Search among crystals with the zinc-blende structure for a given maximum zone-centre phonon frequency without LO shift

The question is which of 8 crystals with the zinc-blende structure reaches a maximum zone-centre phonon frequency without LO shift of 385.10 cm⁻¹, within 9.00 cm⁻¹. Candidates are calculated one after another using SevenNet-0 in SevenNet 0.13.0. Bulk modulus of each candidate, from earlier calculations:

```
candidate	bulk modulus (GPa)
GeSn	41.19
InAs	40.18
InP	58.41
ZnTe	42.74
InSb	37.79
SiGe	76.95
InBi	32.84
InN	115.74
```

Earlier results for crystals with the zinc-blende structure show that those with a higher bulk modulus mostly have a higher maximum zone-centre phonon frequency without LO shift. This guides the choice. ZnTe is calculated first and gives 155.68 cm⁻¹. Since the value is too low, InN is tried next for its higher bulk modulus of 115.74 GPa. It gives 405.95 cm⁻¹. That is too high, so the next candidate should have a lower bulk modulus: SiGe, with 76.95 GPa, which gives 330.88 cm⁻¹. Nothing found after three runs. Going by the results and the search rule, the bulk modulus sought lies between 76.95 GPa and 115.74 GPa. No remaining candidate sits in that interval. The nearest result was that of InN, 405.95 cm⁻¹.